Task: find the biaxial strain in the (001) plane at which the mean nearest-neighbour distance of Ge2SiN4 (P2_1/m) reaches 1.7861 Å, within 0.0005 Å. Each trial is a PET-OMAD-S calculation in UPET 0.3.1. Keep in mind that calculations are possible at 0, +0.5, +1 and +1.5 % only.

At 0 %, the first run gives 1.7783 Å. So far the result is too low, and it is known that stretching a crystal usually moves its atoms apart. The search therefore continues with +1 % and obtains 1.7843 Å.

From a linear estimate based on the last two runs, the target lies near +1.30 %. The closest setting we can use is +1.5 %, giving 1.7870 Å. The search ends without a match. The settings +1 % and +1.5 % are next to each other among those available, and 1.7861 Å falls between their results, but neither result is within the tolerance. The nearest is +1.5 % at 1.7870 Å, and a linear interpolation puts the target at roughly +1.33 %.